# Search for a target shear modulus in a set of crystals of space group P-6m2

The aim is to find, among 9 crystals of space group P-6m2, a crystal whose shear modulus is 40.94 GPa to within 0.60 GPa. Candidates are calculated one after another using LDA in GPAW 26.7.0.

Earlier calculations provide the mean nearest-neighbour distance for every candidate, as given in the following table.

| candidate | mean nearest-neighbour distance (Å) |
|---|---|
| WMoS4 | 2.3810 |
| BAs | 1.9313 |
| WMoTe4 | 2.6879 |
| BaAgAs | 2.8666 |
| B2PN | 1.6704 |
| Y4As2S3 | 2.6907 |
| Al3Rh | 2.5888 |
| WMoSe4 | 2.5043 |
| WMoSe2S2 | 2.4447 |

For crystals of space group P-6m2, previous results indicate that the shear modulus is mostly lower where the mean nearest-neighbour distance is larger. The choice of candidates is guided accordingly.

Calculation begins with B2PN, which gives 48.33 GPa. Since the value exceeds the target, the next candidate has a larger mean nearest-neighbour distance. This is BAs (1.9313 Å), which yields 41.09 GPa. This crystal therefore meets the requirement, and the search concludes after two runs.